### Search among crystals that contain arsenic for a target maximum atomic spin moment

This search runs through 8 crystals that contain arsenic one at a time, calculating the maximum atomic spin moment with rSCAN in VASP, until one gives 1.739 μB within 0.050 μB. The structures used here come from a prior relaxation with PBEsol.

Each candidate has a density of states near the Fermi level from earlier calculations. These are listed below.

| candidate | DOS within 0.2 eV of the Fermi level (states/eV per atom) |
|---|---|
| RbSrFe4As4 (C2/m) | 0.571 |
| Ca3TiAs2C (P-6m2) | 0.501 |
| CsSrFe4As4 (C2/m) | 0.588 |
| CrAs2O6 (P-31m) | 0.326 |
| FeAs (NiAs type) | 0.923 |
| MnAs (NiAs type) | 0.472 |
| Cr2AlAs (P2_1) | 0.800 |
| LiLaVAs2 (Pmmm) | 0.468 |

Previous results on crystals that contain arsenic indicate that the maximum atomic spin moment is mostly smaller when the density of states near the Fermi level is higher. This trend directs the search.

For CrAs2O6, the first candidate, the maximum atomic spin moment is 3.046 μB.

This is too high, so the next candidate has a higher density of states near the Fermi level: CsSrFe4As4, with 0.588 states/eV per atom. It gives 2.307 μB.

A straight line through the two latest results gives a density of states near the Fermi level of about 0.789 states/eV per atom. Cr2AlAs comes nearest with 0.800 states/eV per atom, and its result is 1.962 μB.

Above target, so the next candidate is FeAs, with a higher density of states near the Fermi level of 0.923 states/eV per atom. It gives 1.749 μB.

This matches 1.739 μB within the tolerance. The search ends here.